Calculations with PET-OMAD-S in UPET are used to find the pressure at which the Debye temperature of KTaO3 (cubic perovskite) equals 602 K to within 1 K. Within this work, runs are possible at 0, 2, 4 and 6 GPa and at no other settings.

With 0 GPa as the first setting, the result is 585 K. Because the opening run already used the outermost setting and came out too low, the search could move in one direction only. The next run used 4 GPa, with the result 597 K. A straight line through the last two runs reaches the target at about 5.7 GPa. The nearest available setting is 6 GPa, and it gives 602 K. This is within the tolerance, so the search ends here.